**Search among crystals that contain tin for a target mean nearest-neighbour distance**

Which of 9 crystals that contain tin has a mean nearest-neighbour distance of 2.898 Å, within 0.040 Å? The mean nearest-neighbour distance is calculated with MACE-MPA-0 in MACE 0.3.16, one candidate at a time.

The candidates and their mean atomic masses, known in advance:

```
candidate          mean atomic mass (u)
GeSn3O8 (P3m1)                    46.40
Si7SnC8 (R3m)                     25.71
Sr2ZrSnO6 (P4mm)                  48.12
LiAg2Sn (Heusler)                 85.35
TiSnPb2O6 (I4/m)                  67.70
TiMoSnC (Pmm2)                    68.63
SrSnS3 (P6_3/mmc)                 60.50
HfSn3O8 (P2)                      55.22
WSn2 (P6_422)                    140.42
```

The candidates are crystals that contain tin. Earlier results for crystals that contain tin indicate that a higher mean atomic mass mostly comes with a larger mean nearest-neighbour distance, and this guides which candidate is tried. HfSn3O8 comes first and gives 2.059 Å. Too low: the search moves to a higher mean atomic mass, choosing WSn2 (140.42 u). The result is 2.902 Å. The search stops here, since this crystal meets the target. Total: two runs.